At which thickness of a film with (110) faces does the minimum direct gap of AgGaS2 (I-42d) reach 1.715 eV, within 0.040 eV? We answer this with PBE calculations in VASP. Only the settings 4.1, 6.1, 8.2 and 10.2 Å are available, so the search is limited to these values.

The first run, at 6.1 Å, gives 2.012 eV.
Since the value is too high and one run cannot tell the direction, we also run at 4.1 Å. The result is 2.631 eV.
Wrong direction. Going to the other side, at 8.2 Å, gives 1.733 eV.
This meets the target of 1.715 eV within the tolerance. The search is complete.